The aim is to find the pressure at which ZrB2 (P6/mmm) has a bulk modulus of 255 GPa to within 2 GPa. Each run is a PET-OMAD-S calculation in UPET 0.3.1. Only 0, 2.5, 5, 7.5 and 10 GPa can be used as settings for the runs.

We start at 2.5 GPa and obtain 227 GPa. With the value too low and only one point so far, the next calculation is placed at 7.5 GPa, which yields 243 GPa. A linear estimate from the last two points gives about 11.2 GPa. The closest setting available, 10 GPa, gives 255 GPa. With the result this close to 255 GPa, within the tolerance, no further runs are needed. The search took three runs.